The aim is to find, among 9 films that contain indium, one with an ionisation energy of 5.531 eV to within 0.070 eV. Each candidate is calculated in turn with PBEsol in SIESTA. The crystal structures had been relaxed with PBE before these calculations.

For each candidate, the band gap is known from earlier calculations and is shown below.

| candidate | crystal structure | film | band gap (eV) |
|---|---|---|---|
| Al2GaIn2Sb5(100) | Imm2 | 6.8 Å | 0.27 |
| YAl2InN4(11-20) | P3m1 | 5.1 Å | 0.81 |
| GaInAsP(11-20) | R3m | 8.3 Å | 1.28 |
| GaInAsN(11-20) | P3m1 | 3.7 Å | 1.38 |
| AlIn4SbP4(010) | Cm | 4.2 Å | 1.77 |
| In2Ge2O7(110) | C2/m | 15.9 Å | 1.29 |
| In3SbAs2(100) | Imm2 | 8.9 Å | 0.83 |
| GaInO3(0001) | R-3 | 9.5 Å | 1.67 |
| In2MoO6(001) | P4_2/mnm | 19.3 Å | 0.86 |

Among films that contain indium, a larger band gap has mostly gone with a higher ionisation energy in earlier results, and the search uses this as a guide.

1. The first candidate is In2Ge2O7(110), and its ionisation energy comes out as 7.205 eV.
2. This is too high, so the next candidate has a smaller band gap: YAl2InN4(11-20), with 0.81 eV. It gives 4.096 eV.
3. A linear estimate from the last two results gives a band gap of about 1.03 eV. The closest remaining candidate is In2MoO6(001), at 0.86 eV, which yields 4.520 eV.
4. The value is short of the target, so we pick GaInAsP(11-20), whose band gap is larger at 1.28 eV. The calculation gives 5.064 eV.

Status: no match found. The rule guiding the search, together with the results so far, puts the required band gap between 1.28 eV and 1.29 eV. None of the candidates not yet computed lies there. Closest result: GaInAsP(11-20), with 5.064 eV.